# A screen of crystals of space group F-43m for a given transverse speed of sound

The aim is to find, among 12 crystals of space group F-43m, one with a transverse speed of sound of 2.37 km/s (tolerance 0.08 km/s). Candidates are calculated one by one using PET-OMat-S in UPET 0.3.1.

The table below gives the known mean atomic mass for every candidate.

| candidate | mean atomic mass (u) |
|---|---|
| LiNdMgHg | 94 |
| ScAlCdCu | 62 |
| TiNi4Mo | 63 |
| MnCoRhGe | 72 |
| YMgAuSn | 107 |
| AlCo4Mo | 60 |
| LuScGaAu | 122 |
| AlW4S8 | 78 |
| CsRbSnCl6 | 61 |
| MgCr4CoO8 | 30 |
| Ta4FeS8 | 80 |
| CaTiCuH6 | 18 |

Earlier results for crystals of space group F-43m show that those with a higher mean atomic mass mostly have a lower transverse speed of sound, and this guided the choice of candidates.

The search begins with CaTiCuH6, whose transverse speed of sound comes out at 3.03 km/s.

Too high. Moving to a higher mean atomic mass, the search takes MgCr4CoO8, at 30 u, which returns 4.20 km/s.

The rule of thumb fails for MgCr4CoO8: its result is further from the target than before. Mean atomic mass therefore cannot be the only factor, and the search continues. With the result too high, the next choice is LiNdMgHg, which has a higher mean atomic mass (94 u). The calculation gives 1.22 km/s.

Draw a straight line through the last two results. It reaches the target near a mean atomic mass of 69 u. The closest remaining candidate is MnCoRhGe (72 u), and it gives 2.67 km/s.

Taking the last two results as points on a straight line places the target at a mean atomic mass near 77 u. With 78 u, AlW4S8 is the nearest remaining candidate. It gives 2.38 km/s.

The search ends with this crystal, whose result is within the tolerance.